# A target elastic constant C44 among crystals of space group I4mm that contain nickel

Which of 8 crystals of space group I4mm that contain nickel reaches an elastic constant C44 of 111.2 GPa, within 1.0 GPa? We answer this with EAM in LAMMPS, calculating one candidate at a time. From earlier calculations, the mean nearest-neighbour distance of every candidate is known:

| candidate | mean nearest-neighbour distance (Å) |
|---|---|
| CoNiPd | 2.53 |
| Fe2CoNi2 | 2.50 |
| Fe2Co2Ni | 2.45 |
| FeNi3Pt | 2.47 |
| CoNiCu | 2.49 |
| CoNiPt | 2.50 |
| Fe2Co2Ni3 | 2.50 |
| CoNi2Pd2 | 2.57 |

For crystals of space group I4mm that contain nickel, earlier results link a larger mean nearest-neighbour distance to a lower elastic constant C44 in most cases, and the choice of the next candidate follows this trend.

CoNi2Pd2 comes first and gives an elastic constant C44 of 82.7 GPa. Since the value is too low, we move to a smaller mean nearest-neighbour distance and calculate Fe2CoNi2 (2.50 Å), which yields 111.4 GPa. This is the crystal the search looks for, so the search stops.